Locating a desired minimum direct gap among crystals that contain nitrogen

To find a crystal among 14 crystals that contain nitrogen with a minimum direct gap of 1.12 eV to within 0.10 eV, sequential PBEsol+D3(BJ) calculations were carried out in GPAW. Prior to these calculations, the structures were relaxed with PBE. The previously known mean atomic mass of the candidates is tabulated below.

| candidate | structure | mean atomic mass (u) |
|---|---|---|
| GaInN2 | Cm | 53.1 |
| Ga2InN3 | P6_3mc | 49.4 |
| AlGa2BN4 | Pm | 29.2 |
| Ca2NF | R-3m | 28.3 |
| GaInN2 | Pmc2_1 | 53.1 |
| Ge3Sn3N8 | R3 | 49.0 |
| Al7GaN8 | Pm | 23.2 |
| GaInN2 | I-42d | 53.1 |
| Si2GeN4 | Cc | 26.4 |
| SiGeN2O | P2_1 | 28.9 |
| AlN | zinc blende | 20.5 |
| Sn3N4 | Fd-3m | 58.9 |
| AlN | wurtzite | 20.5 |
| Ge3N4 | I-43d | 39.1 |

Previous results on crystals that contain nitrogen showed the mean atomic mass and the minimum direct gap mostly moving in opposite directions, those with a higher mean atomic mass having a smaller minimum direct gap. This guided the search.

The first candidate was SiGeN2O, with a calculated minimum direct gap of 3.62 eV.

To lower the result, we selected GaInN2 (Cm), whose mean atomic mass of 53.1 u was higher, and obtained 0.33 eV.

A linear estimate from the last two results indicated a mean atomic mass of about 47.3 u. The nearest remaining candidate, Ge3Sn3N8 (49.0 u), yielded 0.46 eV.

The value lay below the target, and the search moved to a lower mean atomic mass. The candidate Ge3N4, with a mean atomic mass of 39.1 u, gave 1.63 eV.

The search terminated after four runs without identifying the wanted crystal. Its mean atomic mass was constrained by the results and the guiding rule to lie between 39.1 u and 49.0 u, yet the untried candidates all lay outside this range. The result closest to it was 1.63 eV, obtained for Ge3N4.